Task: find the biaxial strain in the (001) plane at which the band gap of TiSi2O6 (C2) reaches 4.19 eV, within 0.01 eV. We answer this with PBE calculations in ABINIT 10.8.3. You can run the calculation at -1.5, -0.75, 0, +0.75 and +1.5 %, but at no other setting.

The first run is at 0 %. It gives 4.15 eV. Too low. With only one run, the direction is unknown. So we try -1.5 % next and get 4.19 eV. We are close enough to 4.19 eV now, so we stop. In total we made two runs.